**The biaxial strain in the (001) plane at which Mn2SiGe (P2_1) reaches a target maximum lasting d-shell moment**

We look for the biaxial strain in the (001) plane that brings the maximum lasting d-shell moment of Mn2SiGe (P2_1) to 0.805 μB within 0.009 μB, using PBEsol+DMFT in w2dynamics. All structures were relaxed with PBEsol before these calculations. The calculations assume a paramagnet at 600 K. The set of possible settings consists of -1.6, -0.8, 0, +0.8 and +1.6 % and nothing in between.

We start at 0 % and obtain 0.866 μB. The result lies above the target. To find the direction, we run at -0.8 %, which yields 0.802 μB. This matches the target 0.805 μB within the tolerance, so no further run is needed. The search uses two runs. Interpolating between the runs, exactly 0.805 μB would occur at about -0.762 %.